This part searches for a value of the share of Au replaced by Pt that brings the bulk modulus of ScAu (CsCl type) to 151.3 GPa. Results within 2.0 GPa count as a match. The method is PBEsol, and the program is VASP 6.6.1. Runs are possible only at the following settings: 0, 33.3, 66.7 and 100 %.

The first run, at 33.3 %, gives 128.3 GPa. So far the value is too low. A single run cannot show the direction. The next run is at 100 %. It gives 151.9 GPa. This is within the tolerance. The search is complete. An interpolation between the runs gives about 98.3 % for exactly 151.3 GPa.